The task is to find the pressure at which AlGaIn2O6 (P-6m2) has a band gap of 2.33 eV, within 0.01 eV. I use PBEsol in ABINIT for the calculations. All calculations start from structures relaxed with another method, LDA. Keep in mind that the calculations cover just 0, 2, 4 and 8 GPa. Values in between were not computed.

My first run, at 0 GPa, gives 2.04 eV. My first run already used a setting at one end of the range, and its value came out too low. That leaves only settings on one side, so I try 2 GPa next. It gives 2.12 eV.

The linear estimate from the last two runs is about 7.2 GPa. I use 8 GPa, the nearest available setting, which gives 2.32 eV. Close enough: the search finishes here, after three runs in total.